Using PBE in VASP, we will search for the pressure at which the mean nearest-neighbour distance of LuYGa2O6 (I-42m) comes to 2.000 Å, allowing a deviation of 0.001 Å. You cannot pick any value you like here. Runs are possible at 0, 2.5, 5, 7.5 and 10 GPa, and at no other settings.

At 0 GPa, the first run comes out at 2.026 Å. So far the value is too high. Since pressure usually brings the atoms closer together, the next setting should lie on the side this points to, so we try 5 GPa. It gives 2.011 Å. Using a straight line through the two latest results, the estimate is about 8.7 GPa. The closest setting we can use is 7.5 GPa, and it yields 2.004 Å. From the last two runs, a linear estimate puts the target at roughly 8.9 GPa. We take 10 GPa, the nearest available setting, and obtain 1.997 Å. Since 7.5 GPa and 10 GPa are neighbouring settings and their results lie on opposite sides of 2.000 Å, there is nothing in between to try, and neither result is within the tolerance. The best we can report is 10 GPa, with 1.997 Å. Linear interpolation between the two gives about 8.9 GPa as the point where the target would be reached.

Here is a summary of all the runs, arranged in the order in which they were performed.

| pressure (GPa) | mean nearest-neighbour distance (Å) |
|---|---|
| 0 | 2.026 |
| 5 | 2.011 |
| 7.5 | 2.004 |
| 10 | 1.997 |